## Search among crystals of space group P3m1 that contain nitrogen for a chosen minimum direct gap

Which of 15 crystals of space group P3m1 that contain nitrogen has a minimum direct gap of 3.97 eV, within 0.10 eV? The minimum direct gap is calculated for one candidate at a time with PBE in VASP 6.6.1. The mean atomic mass of each candidate is already known and listed below.

```
candidate    mean atomic mass (u)
ScAlIn2N4                    44.7
Sc3In3B2N8                   38.3
Al5GaN6                      24.1
GaAl3N4                      25.8
HfNbCrN3                     60.9
ScAl2BN4                     20.7
Al2Ga3In3N8                  45.0
Y3Sc2AlN6                    39.0
Al5BN6                       19.1
AlGa5In2N8                   44.8
Y3Sc2GaN6                    42.5
Al7InN8                      26.0
AlGa4AsN6                    38.7
Y3Sc2InN6                    46.3
YAl5N6                       25.7
```

Earlier results for crystals of space group P3m1 that contain nitrogen show that a higher mean atomic mass mostly goes with a smaller minimum direct gap. This guides the choice of candidates.

The first candidate is Y3Sc2AlN6. Its minimum direct gap comes out at 0.98 eV. The result is below the target. The next candidate should have a lower mean atomic mass. Al5BN6, at 19.1 u, gives 4.01 eV. The crystal meets the target. No further candidates are needed.